Candidates are 13 crystals of space group C2. Want band gap at 4.034 eV, within 0.100 eV. LDA in GPAW 26.7.0, one at a time. Relaxation was done separately, with PBEsol.

Each candidate's mean atomic mass is already available. Here it is.

```
candidate     mean atomic mass (u)
Al2GaIn2P5                      51
K2Hg3Ge2S8                      72
V2ZnO6                          29
Cd2Ge2As3P                      78
TiGe2O6                         32
CuPt                           129
Al2GaIn2As5                     73
Zr2Hf2TiAlN6                    58
Al2GaIn2N5                      42
GaIn3Te2Se2                    103
Al2GaIn2Sb5                     96
Zn2BeHgTe4                     106
Ba4Si5Ge3                       76
```

Among crystals of space group C2, earlier results link a higher mean atomic mass to a smaller band gap in most cases. The choice follows this.

Began with K2Hg3Ge2S8, which gives 1.327 eV. This is below the target, so a crystal with a lower mean atomic mass is next: TiGe2O6, with 32 u. It gives 4.056 eV. That matches the target of 4.034 eV. This is the crystal we looked for.